The change in volume per atom was to come to −1.18 %, within 0.20 %, for one of 14 point defects in crystals that contain selenium. The candidates were calculated singly with r2SCAN+rVV10 in VASP 6.6.1.

Values of the distance to the site's neighbours from earlier calculations are given below for all candidates.

```
candidate,crystal structure,defect,mean distance to neighbours (Å)
Pt4Se7S,Pm,14.3% As,2.505
V2Mo2Te7Se,P3m1,25% Fe,2.616
HfPt2SnSe8,P2/m,"Ga-doped, cell of 24 atoms",2.623
TiSnSeS3,P3m1,"Te-doped, cell of 24 atoms",2.803
InSe,R3m,12.5% Au,2.576
NbMoSe3S,P3m1,"Fe-doped, cell of 36 atoms",2.467
Cd3TeSeS,P3m1,"Sb-doped, −1.5% biaxial strain in the (0001) plane, cell of 24 atoms",2.736
PtSeS,P3m1,8.33% N,2.187
Ti4Te3Se3S2,P3m1,6.25% Sb,2.736
WSeS,P-6m2,"Cl-doped, cell of 24 atoms",2.550
NbWSe4,P-3m1,"Ta-doped, cell of 36 atoms",2.585
HfPtSnSe6,P3m1,"Bi-doped, cell of 36 atoms",2.824
W2Te2SeS,P3m1,"Cl-doped, cell of 24 atoms",2.490
WMoTeSe3,Cm,"Sb-doped, cell of 24 atoms",2.754
```

Among point defects in crystals that contain selenium, earlier results had shown that the change in volume per atom was mostly larger where the distance to the site's neighbours was larger. The candidates were picked with this in mind.

1. For V2Mo2Te7Se with 25% Fe, the first candidate, the change in volume per atom came out as −0.65 %.
2. The value was above the target. A smaller distance to the site's neighbours was needed, and InSe with 12.5% Au, at 2.576 Å, gave −1.32 %.

This was the crystal that was sought, and the search stopped after two runs.